The question was which of 8 crystals that contain sodium has a heat capacity at 300 K of 25.56 J/(K·mol of atoms), within 0.10 J/(K·mol of atoms). We calculated the heat capacity at 300 K for one candidate at a time with PBE in Quantum ESPRESSO. For each candidate, the mean atomic mass was known beforehand:

| candidate | structure | mean atomic mass (u) |
|---|---|---|
| Na2HF | P4/mmm | 16 |
| NaLiS | half-Heusler | 21 |
| NaCl | rock salt | 29 |
| Na2BrCl | P4/mmm | 40 |
| NaF | rock salt | 21 |
| Na2O | antifluorite | 21 |
| NaI | rock salt | 75 |
| Na2S | antifluorite | 26 |

For crystals that contain sodium, earlier results indicated that the heat capacity at 300 K is mostly higher where the mean atomic mass is higher. The choice was guided by this.

1. The search began with Na2O. Its heat capacity at 300 K was 23.34 J/(K·mol of atoms).
2. Since the result was too low, we chose Na2BrCl, with a higher mean atomic mass (40 u). Its result was 26.08 J/(K·mol of atoms).
3. Joining the last two results by a straight line gave a mean atomic mass of about 36 u. We took NaCl, the nearest remaining candidate at 29 u, and got 25.57 J/(K·mol of atoms).

It was within the tolerance, so this crystal was the one sought and the search stopped.